The search covers 11 crystals of four elements, with a target formation energy of -1.3526 eV/atom and a tolerance of 0.0900 eV/atom. The formation energy of one candidate at a time is calculated with SevenNet-l3i5 in SevenNet. For every candidate, the mean atomic mass is known in advance, as listed here.

\begin{tabular}{lr}
\hline
candidate & mean atomic mass (u) \\
\hline
Al4NiRh2Ir (Pmm2) & 70.58 \\
K2TaNbO6 (I4mm) & 44.80 \\
Ca2Zr2Se5S (Amm2) & 68.95 \\
Zn2AuPtGe2 (R-3m) & 111.34 \\
Zr2HfNbO8 (Amm2) & 48.49 \\
GaInSbP (Cm) & 84.32 \\
Ti3Cr3Al2C4 (P-3m1) & 33.47 \\
MgAl4SnO8 (F-43m) & 27.07 \\
CaSn2PbO6 (Fm-3m) & 58.07 \\
TiTaNbC3 (Pm) & 59.63 \\
CaSn2PbO6 (P4mm) & 58.07 \\
\hline
\end{tabular}

As a guide, earlier data on crystals of four elements show that the formation energy is mostly higher for those whose mean atomic mass is higher.

The first candidate is Zr2HfNbO8, with a calculated formation energy of -3.0731 eV/atom.

This is below the target, so the next candidate has a higher mean atomic mass: Al4NiRh2Ir, with a mean atomic mass of 70.58 u. It gives -0.9732 eV/atom.

Drawing a straight line through the two latest results gives a mean atomic mass of roughly 66.59 u. Among the candidates left, Ca2Zr2Se5S (68.95 u) is closest and gives -1.3579 eV/atom.

This matches the target within the tolerance, so this crystal is the one sought.